### A survey of point defects in crystals that contain selenium in search of a wanted defect formation energy

To find a crystal among 10 point defects in crystals that contain selenium whose defect formation energy is 2.4 eV, within 0.1 eV, we run r2SCAN calculations in the unnamed plane-wave code for one candidate at a time. The table below lists the outward shift of the neighbours of each candidate, taken from earlier calculations.

| candidate | crystal structure | defect | mean outward shift of neighbours (Å) |
|---|---|---|---|
| NiSbSe | P2_13 | Sb vacancy, cell of 23 atoms | 0.1 |
| TaNb3Se8 | P2/m | Se vacancy (site 4 of 4), cell of 23 atoms | 0.3 |
| Cu2HgSnSe4 | I-42m | Se-on-Sn antisite, cell of 32 atoms | 0.0 |
| In5CuSe8 | F-43m | In vacancy (4-fold site), cell of 27 atoms | −0.1 |
| Zn6SeS5 | Cm | Se-on-S antisite (site 2 of 5), cell of 24 atoms | 0.1 |
| Zn5Se2S3 | R3m | S vacancy (site 3 of 3), cell of 29 atoms | −0.2 |
| MoTeSe | – | Te vacancy (site 2 of 2), sheet, cell of 35 atoms | 0.1 |
| TaWSe4 | – | Se vacancy (next to 1 Ta and 2 W), sheet, cell of 35 atoms | −0.2 |
| LiAlNi4Se8 | F-43m | Se-on-Ni antisite, cell of 28 atoms | 0.2 |
| Zn2InCuSe4 | I-42m | Se vacancy, cell of 31 atoms | 0.0 |

The choice is guided by a trend seen in earlier results for point defects in crystals that contain selenium: a larger outward shift of the neighbours mostly comes with a lower defect formation energy. For the Se vacancy in TaWSe4, the first candidate, the result is 3.1 eV. Since the result is too high, we move to the In vacancy in In5CuSe8, whose outward shift of the neighbours of −0.1 Å is larger. Its result is 3.4 eV. With the In vacancy in In5CuSe8 the result moved away from the target, so the outward shift of the neighbours does not account for everything. Being above the target, this points to a larger outward shift of the neighbours, so we try the Se-on-S antisite in Zn6SeS5 at 0.1 Å. It yields 0.3 eV. The result is too low. Following the rule of thumb, we pick the Se-on-Sn antisite in Cu2HgSnSe4, which has a smaller outward shift of the neighbours of 0.0 Å, and obtain 2.4 eV. This crystal is the one we were looking for, found after four runs.